**Determination of the share of Pb replaced by Hg that yields a prescribed density in SnPb3S4 (Cmmm)**

The aim is a density of 7.17 g/cm³ for SnPb3S4 (Cmmm), with a tolerance of 0.07 g/cm³. The required share of Pb replaced by Hg is located by a series of PBEsol calculations in the unnamed code. The settings considered here are restricted to 0, 33.3, 66.7 and 100 %.

Starting at 100 %, the calculation gives 8.47 g/cm³.

The first calculation used the setting at one end of the range and gave a value above the target. The search was accordingly restricted to the remaining side, where 33.3 % yielded 7.54 g/cm³.

From a straight line through the two most recent results, the target is expected at about 7 %. The run is made at 0 %, the nearest available setting, and gives 7.15 g/cm³.

This lies within the tolerance, and the search was concluded after three runs.